### Adjusting share of Ta replaced by Nb to reach a chosen volume per atom in Ta (bcc)

Goal: a volume per atom of 18.217 Å³ (within 0.007 Å³) for Ta (bcc), to be reached by adjusting the share of Ta replaced by Nb. All runs used PBE in CP2K 2026.2. We could run the calculations at 0, 25, 50, 75 and 100 %, and at no other settings.

A first calculation at 0 % gave 18.188 Å³.

The first run had used a setting at one end of the range, and its result was too low. Only settings on one side were left, so 50 % came next. It gave 18.269 Å³.

Fitting a straight line to the last two runs gave about 18 %. The closest setting on hand, 25 %, was run next and gave 18.213 Å³.

With 18.213 Å³ at 25 %, the target was met. Search complete after three runs.